This record follows a search through 16 crystals of four elements for a formation energy of −1.2028 eV/atom, within 0.1000 eV/atom. Each candidate is calculated in turn with SevenNet-l3i5, using SevenNet. For each candidate, the volume per atom from earlier calculations is as follows.

| candidate | structure | volume per atom (Å³) |
|---|---|---|
| ZrTaW2Si4 | Pm | 15.29 |
| Li4ZrTiO6 | C2 | 9.68 |
| NiCuAu2Sn4 | C2/m | 20.88 |
| La2LuAlO6 | R-3 | 12.92 |
| Hf2Sn2Pb3C3 | R3m | 21.58 |
| TiNbCo8Mo2 | P3m1 | 12.31 |
| ScInCd3O6 | R3m | 15.23 |
| AlInCu3O6 | R3m | 11.70 |
| HfTiNb2O8 | Cmm2 | 12.06 |
| ZrHfNb2O8 | P422 | 11.34 |
| Si5SnPbC5 | Pm | 14.75 |
| CoNiIrW | Pmmm | 12.98 |
| CaLiAlCu | F-43m | 18.11 |
| BaGa2Si2O8 | P-3 | 15.72 |
| Ba3TiSn2O9 | P-3m1 | 14.14 |
| ZrHf2NbO8 | C222 | 14.25 |

Earlier results for crystals of four elements show that those with a larger volume per atom mostly have a higher formation energy. This guides the choice of the next candidate.

The first candidate is ZrTaW2Si4, whose formation energy comes out at −0.3527 eV/atom.

The result lies above the target, so the search moves to a smaller volume per atom. CoNiIrW, at 12.98 Å³, gives −0.1210 eV/atom.

Contrary to the rule of thumb, CoNiIrW takes us further from the target. The volume per atom clearly does not decide everything, and we carry on. Since the result exceeds the target, the next choice is Li4ZrTiO6, whose volume per atom of 9.68 Å³ is smaller. It yields −2.6578 eV/atom.

Drawing a straight line through the last two results, we expect the target near a volume per atom of 11.57 Å³. AlInCu3O6, with 11.70 Å³, is the nearest remaining candidate and gives −1.2287 eV/atom.

That matches the target of −1.2028 eV/atom, so this crystal is the one sought.